At which strain along [100] under uniaxial stress does the band gap of B2SbAs (Cm) come to 0.471 eV, to within 0.008 eV? Calculations with LDA in GPAW are used to answer this. The crystal structures had been relaxed with HSE06 before these calculations were performed. Calculations are available only at the following settings: 0, +1, +2 and +3 %.

A first calculation at 0 % returns 0.625 eV. At the extreme setting used first, the value was too high. This leaves only the settings on one side to be tried. The run at +1 % gives 0.585 eV.

A straight line through the last two runs reaches the target at about +3.8 %. The nearest available setting is +3 %, which gives 0.474 eV. This is close enough to the target of 0.471 eV to satisfy the tolerance. The search therefore ends, having required three runs.